Which of 11 crystals that contain zirconium has a minimum direct gap of 6.71 eV, within 0.10 eV? To find out, we calculate the minimum direct gap with HSE06 in the unnamed code, one candidate at a time. The atomic positions and cell shapes come from an earlier relaxation with r2SCAN. What we already know is the mean atomic mass of each crystal:

| candidate | structure | mean atomic mass (u) |
|---|---|---|
| SrCaZr2O6 | Fm-3m | 40.6 |
| ZrHf2TiO8 | R3m | 52.0 |
| Sr3Zr2O7 | I4/mmm | 46.4 |
| Zr3N2O3 | Cmcm | 43.7 |
| Ba2ZrO4 | I4/mmm | 61.4 |
| BaZrN2 | P4/nmm | 64.1 |
| Ba3Zr2O7 | I4/mmm | 58.9 |
| SrZr2PbO6 | P4/mmm | 57.3 |
| ZrZnF6 | R-3 | 33.8 |
| ZrSiO4 | I4_1/amd | 30.6 |
| ZrO2 | C2/m | 41.1 |

The choice is guided by a pattern seen earlier in crystals that contain zirconium. Those whose mean atomic mass is higher mostly have a smaller minimum direct gap.

1. First up is SrCaZr2O6, and its minimum direct gap is 4.87 eV.
2. The value lies below the target. A crystal with a lower mean atomic mass should help, so ZrSiO4 (30.6 u) is next, giving 6.73 eV.

That matches the target of 6.71 eV, so this crystal is the one the search was after.